## Selecting from films that contain silicon by work function

There are 10 films that contain silicon to choose from. The aim is a work function of 4.8 eV, within 0.1 eV. Candidates are calculated one after the other with r2SCAN in GPAW.

Each candidate's mean nearest-neighbour distance is available from earlier calculations. These values appear in the table that follows.

| candidate | crystal structure | film | mean nearest-neighbour distance (Å) |
|---|---|---|---|
| VCoSi(110) | half-Heusler | 5.7 Å | 2.26 |
| BSi2As(110) | I-42d | 9.0 Å | 2.06 |
| WSi2(0001) | P6_222 | 6.6 Å | 2.52 |
| NbSi2(0001) | P6_222 | 6.6 Å | 2.59 |
| Ti2SiGe(100) | Pmn2_1 | 5.5 Å | 2.49 |
| FeSi(110) | CsCl type | 9.7 Å | 2.34 |
| MoSiGe(010) | Fdd2 | 11.0 Å | 2.50 |
| CoSi2(111) | fluorite | 12.3 Å | 2.29 |
| Pt2SiGe(100) | Pmn2_1 | 5.4 Å | 2.41 |
| TiSi(010) | Cmmm | 6.2 Å | 2.64 |

We draw on earlier results for films that contain silicon. In these, a larger mean nearest-neighbour distance usually comes with a smaller work function. The search is guided accordingly.

The starting candidate is CoSi2(111). The value obtained is 5.2 eV. This is too high. The next candidate should have a larger mean nearest-neighbour distance. We take Pt2SiGe(100), with a mean nearest-neighbour distance of 2.41 Å. It gives 4.9 eV. This crystal meets the requirement, and the search ends.